## Pressure needed for a given lattice parameter a in CdPbS2 (P3m1)

For CdPbS2 (P3m1), the aim is to locate the pressure at which the lattice parameter a equals 4.128 Å within 0.007 Å. The runs below were done with r2SCAN in VASP. Calculations for this entry are available only at 0, 1, 2, 3 and 4 GPa.

A first calculation at 0 GPa returns 4.197 Å. The value so far is too high, and since pressure usually shortens the lattice parameters, the next setting to try is 1 GPa, which gives 4.161 Å. By a linear estimate from the last two runs, the target should lie near 1.9 GPa. Using the closest available setting, 2 GPa, gives 4.125 Å. This meets the target of 4.128 Å within the tolerance, and the search is complete.